Target: lattice thermal conductivity at 300 K of GaAlAs2 (P-4m2) equal to 32.5 W/(m K) ± 0.2 W/(m K), varying the biaxial strain in the (110) plane. Method: PBEsol, run in GPAW. The set of permitted settings is restricted to -1.2, 0, +1.2 and +2.4 %.

At 0 % the calculation yields 34.6 W/(m K). This is too high. A single run does not show the direction of change, so a second run is made at +1.2 %, giving 34.3 W/(m K).

Since the value approached the target without reaching it, the setting is moved further, to +2.4 %, giving 32.5 W/(m K). The deviation from 32.5 W/(m K) is within the tolerance. The search is complete after three runs.

The following table lists each run described above, in the order performed.

| strain (%) | lattice thermal conductivity at 300 K (W/(m K)) |
|---|---|
| 0 | 34.6 |
| 1.2 | 34.3 |
| 2.4 | 32.5 |